**Determination of the pressure required for a target lattice parameter b in MoSnO4F2 (Pmmm)**

The pressure at which the lattice parameter b of MoSnO4F2 (Pmmm) reaches 4.1114 Å, within 0.0030 Å, was determined from WC calculations performed with SIESTA. Only the settings 0, 2, 4 and 6 GPa could be sampled in the calculations.

The first calculation, performed at 6 GPa, yielded 4.0416 Å. The value obtained so far was too low. Since pressure usually shortens the lattice parameters, the search moved to 4 GPa, which gave 4.0632 Å. The target is reached at about -0.5 GPa according to a straight line through the last two results. At 0 GPa, the closest available setting, 4.1097 Å was found. This is within the tolerance, and the search was therefore ended.